This part of the data set records a search for the strain along [0001] under uniaxial stress that brings the volume per atom of Zn4CdS5 (R3m) to 21.434 Å³, to within 0.020 Å³, using calculations with PET-OMat-S in UPET. Runs can be carried out at -1, 0, +1 and +2 % and at no other settings.

At 0 %, the starting point, the calculation yields 21.323 Å³.

The value so far was too low, and since stretching a crystal usually gives it more volume, the search moved to +1 %, which gave 21.427 Å³. As this lies within the tolerance of the target, the search ended at this point.